In this example we want to find the biaxial strain in the (10-10) plane at which the volume per atom of MgZn4O5 (R3m) comes to 12.50 Å³, within 0.02 Å³. We answer this with calculations using MACE-MPA-0 in MACE. Only -2, -1, 0, +1 and +2 % are available as settings for the runs, and any answer must be chosen from among them.

At 0 %, the starting point of the search, the result is 12.38 Å³.

With a value that is too low, we can use what physics tells us to pick the next setting. In this case stretching a crystal usually gives it more volume, which points toward +1 %, and that setting gives 12.51 Å³.

That result is close enough to the target, 12.50 Å³, and the search ends after two runs.